At which biaxial strain in the (0001) plane does the band gap of Sc2AlInO6 (R3) come to 3.73 eV? The tolerance is 0.03 eV. To answer this, I ran BLYP calculations in Quantum ESPRESSO. A relaxation with r2SCAN was done first. The calculations here use the resulting structures. Results can be computed for -2, -1, 0, +1 and +2 %, but not for any other setting.

I started at 0 %. This gives 4.06 eV.

This is too high. One result is not enough to tell which way to change the setting. I therefore tried +1 %, which gives 3.90 eV.

A linear estimate from the last two runs puts the target near +2.1 %. The closest setting I can use is +2 %. The result there is 3.73 eV.

The target of 3.73 eV is met within the tolerance. The search took three runs.